**Identifying a crystal with a specified density of states near the Fermi level among films that contain tellurium**

A search was undertaken among 8 films that contain tellurium for a density of states near the Fermi level of 0.31 states/eV per atom, within 0.01 states/eV per atom. Candidates are treated individually, with PBE in SIESTA. The table below records the mean nearest-neighbour distance of the candidates, taken from earlier calculations.

```json
[
  {"candidate": "CoTe2(110)", "crystal structure": "Pa-3", "film": "6.7 Å", "mean nearest-neighbour distance (Å)": 2.5300},
  {"candidate": "NiPdTeSe(11-20)", "crystal structure": "P3m1", "film": "7.9 Å", "mean nearest-neighbour distance (Å)": 2.5118},
  {"candidate": "PtTeS(11-20)", "crystal structure": "P3m1", "film": "7.7 Å", "mean nearest-neighbour distance (Å)": 2.4660},
  {"candidate": "Al4P2TeS2(11-20)", "crystal structure": "–", "film": "8 Å, Te at the surface", "mean nearest-neighbour distance (Å)": 2.4416},
  {"candidate": "IrTe2(10-10)", "crystal structure": "CdI2 type", "film": "10.2 Å", "mean nearest-neighbour distance (Å)": 2.6378},
  {"candidate": "PtTeSe(11-20)", "crystal structure": "P3m1", "film": "7.9 Å", "mean nearest-neighbour distance (Å)": 2.5727},
  {"candidate": "Sc2Te2Se(11-20)", "crystal structure": "P-6m2", "film": "6.5 Å", "mean nearest-neighbour distance (Å)": 2.7280},
  {"candidate": "CdTe(110)", "crystal structure": "rock salt", "film": "12.9 Å", "mean nearest-neighbour distance (Å)": 2.9384}
]
```

Among films that contain tellurium, earlier results indicate that a larger mean nearest-neighbour distance mostly goes with a lower density of states near the Fermi level. The selection of candidates is guided accordingly. The first candidate is PtTeSe(11-20), whose density of states near the Fermi level comes out as 0.69 states/eV per atom. Since the value exceeds the target, the next candidate was chosen with a larger mean nearest-neighbour distance. This is CdTe(110), at 2.9384 Å, and the result was 0.31 states/eV per atom. As this agrees with the target of 0.31 states/eV per atom, the crystal in question is the one sought, found after two runs.